Screening crystals of space group P3m1 by longitudinal speed of sound

Goal: among 12 crystals of space group P3m1, one with a longitudinal speed of sound of 4.19 km/s, within 0.10 km/s. Candidates run one by one with PET-OMAD-S in UPET.

The candidates, with mean atomic mass as already known:

```
candidate     mean atomic mass (u)
PdPtSnSb                    135.49
Zn3BeSeS3                    47.54
Cd4TeSe2S                    95.91
GaInBSb3                     93.44
MgZnCdTe3                    97.48
HfTiVN3                      53.22
ZnCd2HgSe2S2                 89.11
Ta3VC2N2                     80.73
Ga3P2N                       47.52
Ge11Pb                       83.84
Al2InSb2As                   81.20
ZrMoN2                       53.80
```

Earlier results for crystals of space group P3m1 show that those with a higher mean atomic mass mostly have a lower longitudinal speed of sound. This guides the choice. Beginning with MgZnCdTe3, the result is 3.42 km/s. That is too low, so the next candidate has a lower mean atomic mass: Ge11Pb, with 83.84 u. It gives 4.13 km/s. It is within tolerance, so this is the crystal sought.